For CdS (zinc blende), the question was which uniaxial strain along z would bring the shortest interatomic distance to 2.494 Å, within 0.002 Å. Runs with LDA in the unnamed plane-wave code were made to settle it. Only -3, 0, +2 and +3 % were open to calculation, so the answer had to be chosen from among these values.

The search started with a run at +2 %, which gave 2.509 Å. Given a value that was too high, and given that stretching a crystal usually moves its atoms apart, the search moved to 0 %. The calculation returned 2.493 Å. With the result inside the tolerance around the target of 2.494 Å, the search finished after two runs.